Adjusting strain along [110] under uniaxial stress to reach a specified uniaxial stress in Al5Ni3Cu2 (P4/mmm)

For Al5Ni3Cu2 (P4/mmm), the strain along [110] under uniaxial stress is varied until the uniaxial stress comes to -5.48 GPa, within 0.50 GPa. The calculations use PBE in VASP 6.6.1. Only the settings -3, -1.5, +1.5 and +3 % are available for runs.

A first calculation at -1.5 % yields -2.60 GPa. The search moves to -3 %, because the value is too high and more stretching needs more tensile stress. At -3 % the result is -5.56 GPa. This matches the target within tolerance. Two runs in total.